Calculations with LDA in VASP 6.6.1 are used to determine the strain along [0001] under uniaxial stress at which ZrTa3AlC5 (R3m) has a mean nearest-neighbour distance of 2.1956 Å, within 0.0004 Å. Calculations are available only at -2.25, -1.5, -0.75 and 0 %, so the question can be answered only for these settings.

At 0 %, the initial calculation yields 2.2040 Å. As the result is too high and stretching a crystal usually moves its atoms apart, the search moves to -0.75 %. That run gives 2.2011 Å. A straight line through the last two runs reaches the target at about -2.17 %. The nearest available setting is -2.25 %, which gives 2.1958 Å. Since the target of 2.1956 Å is met within the tolerance, the search stops here.